Calculations at the PET-MAD-S 1.6 level in UPET were used to locate the pressure at which CuAg2Sn (P-6m2) attains a lattice parameter a of 3.0222 Å, to within 0.0060 Å. Runs can be carried out only at 0, 4, 8 and 12 GPa, with no intermediate settings.

We began at 12 GPa, which yields 2.9469 Å. So far the value is too low. It is known that pressure usually shortens the lattice parameters, and the search therefore continues with 4 GPa, for which we obtain 3.0185 Å. This agrees with the target of 3.0222 Å within the tolerance, and the search therefore ends here.